### Pressure as a control parameter for the density of PbZrO3 (cubic perovskite)

The question addressed here is the pressure needed for the density of PbZrO3 (cubic perovskite) to reach 8.041 g/cm³ within 0.030 g/cm³. It is answered by PBE calculations run in VASP. Calculations are available only at 0, 4, 8 and 12 GPa.

The search starts at 0 GPa, where the result is 7.835 g/cm³. So far the value is too low. It is known that pressure raises the density. The next run accordingly used 8 GPa and obtained 8.206 g/cm³.

A linear estimate from the last two runs places the target near 4.4 GPa. The closest setting that can be used is 4 GPa, and it yields 8.027 g/cm³. The value falls within the tolerance, which ends the search after three runs.